Problem: which of the 13 crystals that contain iodine has a degree of spin polarisation near the Fermi level of 8.4 %, to within 2.0 %? The degree of spin polarisation near the Fermi level is calculated with PBE+D3(BJ) in VASP 6.6.1, one candidate at a time. Earlier calculations give the volume per atom of each candidate, listed below.

| candidate | volume per atom (Å³) |
|---|---|
| VAlAs2I2 (Cm) | 26.002 |
| OsI2Br2 (Cmmm) | 28.498 |
| VGaAs2I2 (Cm) | 25.551 |
| MgCuPI (R3m) | 22.031 |
| VBi2SbI2 (P-6m2) | 28.421 |
| Ce2TeI2 (R-3m) | 35.609 |
| VSbI4Cl4 (Pmmm) | 30.221 |
| LaCeTeI2 (R3m) | 36.443 |
| ScVAs3I3 (Pm) | 27.711 |
| Fe2AsI (P4mm) | 19.192 |
| VSbAs2I2 (P-6m2) | 26.794 |
| ScVAs2I2 (Cm) | 27.262 |
| TiVI6 (P-31m) | 34.000 |

Earlier results for crystals that contain iodine show that those with a larger volume per atom mostly have a higher degree of spin polarisation near the Fermi level. This guides the choice.

First, TiVI6: 54.9 %. Too high, so VGaAs2I2 is tried next, with its smaller volume per atom of 25.551 Å³. Result: 28.7 %. Since the value exceeds the target, we choose a smaller volume per atom: MgCuPI (22.031 Å³), which gives 26.1 %. Above target, so the next candidate has a smaller volume per atom. This is Fe2AsI, at 19.192 Å³, giving 9.3 %. This is the crystal we were looking for, so the search ends here.